Finding the share of Cu replaced by Au at which CoCu3 (Cmcm) reaches a chosen lattice parameter a

For CoCu3 (Cmcm), the question is what share of Cu replaced by Au gives a lattice parameter a of 7.471 Å, within 0.010 Å. Runs at different settings were calculated in the unnamed code with PBEsol. It should be kept in mind that runs are possible only at 0, 4.17, 8.33 and 16.67 %.

Starting at 0 %, the calculated value is 7.202 Å. Since the first result was too low and it came from the setting at the very end of the range, the search had to move in the only direction left. This led to 4.17 %, which gave 7.276 Å. A straight line through the last two runs reaches the target at about 15.2 %. The nearest setting available is 16.67 %, which gives 7.477 Å. The result is within the tolerance, so the search is complete after three runs.

The following table gathers every run from this section, listed in the order they were made.

```
share replaced (%)  a (Å)
0                   7.202
4.17                7.276
16.67               7.477
```